The task is to find, among 9 films that contain oxygen, one with an electron affinity of 4.0 eV, within 0.1 eV. Candidates are calculated one by one with rev-vdW-DF2 in CP2K 2026.2. Before these calculations, the structures had been relaxed with PBE.

The table lists the band gap of each candidate from earlier calculations.

<table>
<tr><th>candidate</th><th>crystal structure</th><th>film</th><th>band gap (eV)</th></tr>
<tr><td>MgTi2O5(001)</td><td>Cmcm</td><td>5.1 Å</td><td>2.70</td></tr>
<tr><td>LiNbO3(10-11)</td><td>R-3</td><td>4.3 Å</td><td>3.13</td></tr>
<tr><td>ZrHfSO3(010)</td><td>–</td><td>10 Å, S at the surface</td><td>2.35</td></tr>
<tr><td>Sr2ZrSnO6(100)</td><td>P4/mbm</td><td>11.6 Å</td><td>2.03</td></tr>
<tr><td>LaNbO4(001)</td><td>I4_1/a</td><td>11.7 Å</td><td>3.87</td></tr>
<tr><td>ZrHfO4(010)</td><td>–</td><td>10 Å, O at the surface</td><td>3.31</td></tr>
<tr><td>BaAgO2(001)</td><td>Cmcm</td><td>4.4 Å</td><td>0.23</td></tr>
<tr><td>Al2O3(100)</td><td>C2/m</td><td>17.4 Å</td><td>4.30</td></tr>
<tr><td>ZrHfSeO3(010)</td><td>–</td><td>10 Å, Se at the surface</td><td>1.91</td></tr>
</table>

The choice is guided by earlier results. For films that contain oxygen, a larger band gap mostly means a smaller electron affinity. For the first candidate, ZrHfSeO3(010), the electron affinity is 4.8 eV. Too high. Next comes LiNbO3(10-11), whose band gap is larger at 3.13 eV. Its result is 4.2 eV. The last two results, joined by a straight line, suggest a band gap of about 3.54 eV. Next is ZrHfO4(010), whose band gap of 3.31 eV comes nearest. It gives 4.0 eV. The result matches the target within the tolerance. The search ends with this crystal after three runs.